**Worked example: choosing among crystals of two elements by minimum direct gap**

Consider 12 crystals of two elements. Using HSE06 in PySCF, we calculate the minimum direct gap candidate by candidate until one reaches 3.8 eV within 0.2 eV. We start from structures that had already been relaxed with rev-vdW-DF2.

Each candidate is listed below together with its mean atomic mass, which is known beforehand.

| candidate | structure | mean atomic mass (u) |
|---|---|---|
| GaN | P6_3/mmc | 41.87 |
| SnSe | Pnma | 98.84 |
| AlN | P6_3/mmc | 20.49 |
| PbSe | Cmcm | 143.09 |
| PbI2 | P6_3mc | 153.67 |
| AlN | P-6m2 | 20.49 |
| BN | P-6m2 | 12.41 |
| BN | P6_3/mmc | 12.41 |
| BP | wurtzite | 20.89 |
| BN | zinc blende | 12.41 |
| BAs | P-6m2 | 42.87 |
| PbBr2 | Cmce | 122.34 |

Earlier results for crystals of two elements show that mean atomic mass and minimum direct gap mostly move in opposite directions, so that a higher mean atomic mass tends to go with a smaller value of minimum direct gap. We use this to guide the choice among the candidates. The search opens with SnSe, whose minimum direct gap is 1.1 eV. That falls short, so we pick a candidate with a lower mean atomic mass, namely GaN (41.87 u), which yields 2.7 eV. Since the result is too low, we choose AlN (P6_3/mmc), whose mean atomic mass of 20.49 u is lower. The calculation gives 3.9 eV. The result meets the condition, so this is the crystal sought, found after three runs.